Goal: a minimum direct gap of 1.580 eV, within 0.100 eV, among 12 crystals that contain indium. Method WC, program GPAW 26.7.0, one crystal per run. Crystal structures were relaxed with r2SCAN before these calculations.

Candidates with their known mean atomic mass:

```
candidate	structure	mean atomic mass (u)
ScGa2InO6	R3	39.52
In2Se3	I4_1md	93.31
InPO4	P3_121	34.96
Ga2In2AsP3	Pm	67.12
GaIn2P3	Imm2	65.38
MgHfIn2O6	P-3m1	52.84
AlGaInAs3	Cm	72.72
AlIn5N6	R3	57.09
InTlTe2	I4/mcm	143.60
AlGaInP3	Cm	50.74
GaIn2AsP2	Imm2	72.71
YAl3InN5	Imm2	35.47
```

Guide for the search: in earlier results for crystals that contain indium, minimum direct gap mostly falls as mean atomic mass rises, a higher mean atomic mass going with a smaller minimum direct gap.

Start with InPO4: 3.244 eV.

Above target. The next candidate, In2Se3, has a higher mean atomic mass of 93.31 u and returns 1.312 eV.

A line through the last two points gives mean atomic mass near 85.22 u. AlGaInAs3, at 72.72 u, is nearest. Result 0.469 eV.

Against the heuristic: AlGaInAs3 is further from the target. Mean atomic mass is not all that counts. Continuing. To bring the result up, ScGa2InO6 is calculated next, with a lower mean atomic mass of 39.52 u. It gives 2.946 eV.

From the last two results, linearly, target at mean atomic mass ≈ 57.83 u. AlIn5N6 comes closest with 57.09 u and gives 0.224 eV.

Linear estimate puts the mean atomic mass at about 48.34 u, so AlGaInP3 (50.74 u) is next. It gives 1.535 eV.

This crystal fits. No further candidates checked.